AlGaIn2O6 (Cm): mean nearest-neighbour distance against biaxial strain in the (001) plane

AlGaIn2O6 (Cm): which biaxial strain in the (001) plane gives a mean nearest-neighbour distance of 1.964 Å, to within 0.001 Å? Calculations with SevenNet-0 in SevenNet 0.13.0 should answer this. We are restricted to -2, -1, 0, +1 and +2 %. Any other setting cannot be run.

Began at 0 % and got 1.958 Å. The result is too low, and stretching a crystal usually moves its atoms apart. Moved to +1 % accordingly, which gives 1.964 Å. This is close enough to 1.964 Å, so the search ends here, after two runs.